The share of In replaced by Al is adjusted until the lattice parameter b of ScIn2N3 (Cc) lies within 0.02 Å of 6.17 Å. Each run uses PBE as implemented in VASP 6.6.1. The available runs cover the settings 0, 25, 50, 75 and 100 %. No other setting can be run.

At 100 %, the result is 5.74 Å. The first run was made at an extreme setting. Its result was too low. This left only the settings on one side as candidates. The next choice was 75 %, which gave 5.79 Å. The target has not yet been reached in this direction. Continuing to 25 % gives 6.02 Å. The direction was correct, but the step was too short. At 0 %, the result is 6.17 Å. This value is within the tolerance. The search ends after four runs.